Locating a crystal with a chosen ionisation energy among films with (10-10) faces

Aim of this experiment: find, among 11 films with (10-10) faces, one with an ionisation energy of 6.4 eV (tolerance 0.1 eV). Method: PBEsol in VASP 6.6.1, one candidate after the other. All structures come from a preceding relaxation carried out with PBE.

Earlier calculations already give the band gap for every candidate. These values are collected in the following table.

```
candidate,crystal structure,film,band gap (eV)
KAlMo2O8(10-10),P-3m1,9.7 Å,0.6
SiC(10-10),wurtzite,"10.7 Å, H-capped",2.6
MgS(10-10),P6_3mc,3.5 Å,1.1
ZnO(10-10),wurtzite,8.5 Å,1.0
ScAl2N3(10-10),P-3m1,9.1 Å,1.4
BaLiBi(10-10),P-62m,14.5 Å,0.4
ZnSe(10-10),wurtzite,7.0 Å,1.8
Sc2GaN3(10-10),P-3m1,5.5 Å,2.0
BN(10-10),wurtzite,13.3 Å,3.8
Pb3Te2S(10-10),P-3m1,15.6 Å,0.5
Sc2AlN3(10-10),P-3m1,13.4 Å,0.8
```

Previous results for films with (10-10) faces suggest a rule we can use here: a larger band gap mostly comes with a higher ionisation energy. We pick candidates accordingly.

1. We start with SiC(10-10) and obtain an ionisation energy of 4.9 eV.
2. The result is below the target. We therefore choose a candidate with a larger band gap, namely BN(10-10) (3.8 eV), and obtain 6.5 eV.

The search is complete: this is the crystal we were after, found after two runs.